What we set out to find was the pressure that brought the lattice parameter a of Ni2SnBi (P-6m2) to 3.9391 Å within 0.0070 Å, using r2SCAN calculations in VASP 6.6.1. Only the settings 0, 4, 8 and 16 GPa are admissible for the calculations.

Our first try was at 0 GPa, which came out at 4.0203 Å. Since pressure usually shortens the lattice parameters, and our value was too high, we went to 8 GPa next. It came out at 3.9405 Å. That was within the tolerance, so we stopped there.